The aim is to find the biaxial strain in the (0001) plane that gives InAlN2 (P3m1) an in-plane stress of −2.663 GPa, within 0.500 GPa. This is worked out with a series of calculations using PBEsol in Quantum ESPRESSO. Only -1.6, -0.8, +0.8 and +1.6 % are available as settings for the runs.

A first calculation at +1.6 % yields 4.768 GPa.

Physics gives a clear hint here, since more stretching needs more tensile stress. As the value so far is too high, the next step is +0.8 %, which yields 2.455 GPa.

Drawing a straight line through the last two results puts the target near −0.97 %. We take −0.8 %, the closest setting on offer, and get −2.605 GPa.

This is close enough to the target of −2.663 GPa, and the search stops.